## Screening crystals of space group R-3m for a target mean nearest-neighbour distance

Calculations with rev-vdW-DF2 in VASP 6.6.1 were made, one candidate at a time, to find which of 12 crystals of space group R-3m reached a mean nearest-neighbour distance of 1.951 Å, within 0.040 Å. The table below gives the mean atomic mass of every candidate, which was known beforehand.

| candidate | mean atomic mass (u) |
|---|---|
| SnTe | 123 |
| Hf3Si3N8 | 52 |
| Co3Ag2F8 | 42 |
| Nb2CS2 | 52 |
| GeSb2S4 | 63 |
| Bi2Te3 | 160 |
| GeSb2Te4 | 118 |
| La2GeBr2 | 102 |
| GeSb2Se4 | 90 |
| CoSb2Te4 | 116 |
| N2ClO | 20 |
| Sn4P3 | 81 |

The choice was guided by earlier results for crystals of space group R-3m, in which a higher mean atomic mass mostly went with a larger mean nearest-neighbour distance. The first candidate was Co3Ag2F8, whose mean nearest-neighbour distance came out as 2.097 Å. As the result lay above the target, N2ClO was taken next for its lower mean atomic mass of 20 u, and it gave 1.948 Å. The search therefore ended with this crystal, which came within the tolerance of the target.